This section determines the biaxial strain in its plane at which the film height of ZrSnSe4 (single layer) reaches 3.262 Å, within 0.005 Å, using PBEsol calculations in CP2K. Calculations are available only at the settings -1.5, -0.75, 0, +0.75 and +1.5 %.

The opening run is made at -1.5 % and gives 3.288 Å. The value from the first run, made at the end of the available range, is too high. The search accordingly moves to the settings that remain on one side, beginning with -0.75 %, which gives 3.264 Å. This satisfies the tolerance, which concludes the search.